A beginner's guide to choosing among crystals of space group R3m that contain phosphorus by shear modulus

Which of 16 crystals of space group R3m that contain phosphorus has a shear modulus of 65 GPa, within 4 GPa? We calculate the shear modulus with PET-MAD-S 1.6 in UPET, one candidate at a time. The table below lists the volume per atom of each candidate, taken from earlier calculations.

| candidate | volume per atom (Å³) |
|---|---|
| Al7InP8 | 21.13 |
| Al7P3N4 | 14.13 |
| B5P2N3 | 8.10 |
| Al4AsP3 | 21.10 |
| AlIn4As2P3 | 25.66 |
| Ga4InBi3P2 | 28.26 |
| Li4CuAgP2 | 13.08 |
| Rb2K2ZnP2 | 36.18 |
| Al2GaInBP5 | 19.65 |
| In2SbP | 30.11 |
| Ga3In2Sb4P | 29.57 |
| Al3B2As2P3 | 17.76 |
| MgSnAsP | 26.49 |
| VWPC | 12.00 |
| AlB3As2P2 | 14.54 |
| Cu2PBr | 19.52 |

A useful pattern from earlier results: among crystals of space group R3m that contain phosphorus, a larger volume per atom mostly comes with a lower shear modulus. We will use this as a guide.

1. To begin, we take B5P2N3, which gives 188 GPa.
2. Too high. The next candidate should have a larger volume per atom, so we take Ga3In2Sb4P, at 29.57 Å³, and get 25 GPa.
3. A linear estimate from the last two results suggests a volume per atom of about 24.30 Å³. Among the crystals still left, AlIn4As2P3 is nearest, at 25.66 Å³. Its result is 30 GPa.
4. Since the value falls short, we look for a smaller volume per atom. Al2GaInBP5 has 19.65 Å³, and its result is 48 GPa.
5. If the volume per atom and the result were linked by a straight line, the target would sit at about 13.97 Å³. We choose Al7P3N4, whose volume per atom of 14.13 Å³ is closest, and get 67 GPa.

This crystal matches the target closely enough, and the search is complete.